The search covers 10 crystals that contain molybdenum, looking for one with a volume per atom of 16.34 Å³, within 0.20 Å³. Each candidate is calculated separately with PET-OMat-S in UPET. For each candidate, the table below gives its mean atomic mass, which is known beforehand.

| candidate | structure | mean atomic mass (u) |
|---|---|---|
| TaAl6Cu2Mo2 | Cm | 60 |
| Cr3MoO8 | Pm | 32 |
| Hf4Mo2BN | P-3m1 | 116 |
| NbCo6Mo | P-6m2 | 68 |
| TiRu2MoN4 | P3m1 | 50 |
| W3MoSi7Ge | Imm2 | 76 |
| VMo2Si2N5 | R3m | 37 |
| MgAlMo4 | C2/m | 73 |
| AgMo | Cmmm | 102 |
| FeCoPtMo | P4/mmm | 101 |

The search is guided by earlier results for crystals that contain molybdenum, in which a higher mean atomic mass usually came with a larger volume per atom.

The first candidate is Cr3MoO8, with a volume per atom of 11.61 Å³. The result is too low. Aiming higher, we pick a candidate with a higher mean atomic mass, namely MgAlMo4 with 73 u, and obtain 16.25 Å³. This crystal meets the target, and the search stops here.